Search over biaxial strain in the (0001) plane for a target minimum direct gap in WS2 (R3m)

The task is to find the biaxial strain in the (0001) plane at which the minimum direct gap of WS2 (R3m) reaches 2.22 eV, within 0.01 eV, using GFN1-xTB calculations in tblite 0.8.0. The available settings were limited to -2.25, -1.5, -0.75 and 0 %.

The search begins at 0 %, with a result of 2.16 eV.

A value below the target came from the very first run, which used an extreme setting. Only the settings on the opposite side are left, and −0.75 % is tried next, giving 2.23 eV.

That result lies close enough to 2.22 eV, so no further run is needed.

Interpolation between the runs puts the setting for exactly 2.22 eV at about −0.643 %.